Among 11 crystals that contain gallium, which one has a band gap of 2.824 eV to within 0.200 eV? We calculate the band gap with HSE06 in the unnamed code, taking one candidate at a time. The crystal structures used here had been relaxed beforehand with PBEsol. Before the search begins, the mean atomic mass is known for all candidates. The values are listed below.

```
candidate   structure  mean atomic mass (u)
GaIn5SbP5        P3m1                 76.70
GaGeBiSe4       I-4m2                 95.32
GaInBiSb          R3m                128.82
Al2GaN3          P3m1                 27.62
ScGaO3            R3c                 32.54
GaCo3Ge2       P6/mmm                 65.30
Al2Ga4As5P       C222                 61.54
Ga2AsN           P3m1                 57.09
GaAlAs2          P3m1                 61.64
Al2Ga4SbN5         Pm                 43.72
GaN          wurtzite                 41.87
```

The search is guided by a trend seen in earlier results for crystals that contain gallium, namely that those with a higher mean atomic mass mostly have a smaller band gap.

Starting with ScGaO3, we obtain a band gap of 5.704 eV. Since the value is too high, we choose GaIn5SbP5, which has a higher mean atomic mass of 76.70 u. The calculation yields 0.000 eV. Drawing a straight line through the last two results, we expect the target near a mean atomic mass of 54.84 u. The closest remaining candidate is Ga2AsN (57.09 u), which yields 0.000 eV. To raise the value, the next candidate is GaN, with a lower mean atomic mass, namely 41.87 u. Its result is 3.202 eV. The linear estimate from the last two results is a mean atomic mass of about 43.67 u. Among the remaining crystals, Al2Ga4SbN5, with 43.72 u, is nearest, and its value is 0.000 eV. The search ends here without a match. Taken together, the results so far and the rule that guided the search place the wanted crystal at a mean atomic mass between 41.87 u and 43.72 u. However, none of the candidates still untried falls in that interval. The nearest result came from GaN, with 3.202 eV.